Target: a transverse strain of 0.25 % for Sr2MnO4 (I4/mmm), within 0.05 %, set by strain along [110] under uniaxial stress. Runs use PBEsol in VASP. The choice of setting is restricted to -2, -1, +1 and +2 %.

A first run at +2 % yields -0.44 %. So far the value is too low, and a crystal that is stretched in one direction usually shrinks across it. This points to -1 %, which gives 0.24 %. This meets the target within the tolerance, and no further runs are needed.